### Mean nearest-neighbour distance of RbKAl2Ge2O8 (P3) as a function of biaxial strain in the (0001) plane

A target mean nearest-neighbour distance of 1.9458 Å, with a tolerance of 0.0006 Å, is set for RbKAl2Ge2O8 (P3). The required biaxial strain in the (0001) plane is located by calculations with SevenNet-0 in SevenNet. The available settings are limited to 0, +1, +2 and +3 %.

The initial calculation is performed at +2 % and yields 1.9499 Å.

Because stretching a crystal usually moves its atoms apart, and the value so far is too high, the search was moved to 0 %. A value of 1.9418 Å was found.

From a straight line through the two most recent results, the target is expected near +1.0 %. At +1 %, the closest available setting, 1.9458 Å is obtained.

This is within the tolerance, and the search ends after three runs.